At which share of Se replaced by S does the volume per atom of CdSe (wurtzite) reach 25.5 Å³, within 0.2 Å³? To answer this I ran calculations with PBEsol in GPAW. As it stands, we can compute results at 0, 25, 50, 75 and 100 % and at no other settings.

The first run, at 50 %, gave 26.3 Å³.

This value is too high. As one run does not show which way to go, I tried 75 % next, which gave 25.4 Å³.

As this is within the tolerance, no further runs were needed. The search took two runs in total.

Interpolating between the runs, exactly 25.5 Å³ would be reached at about 72.2 %.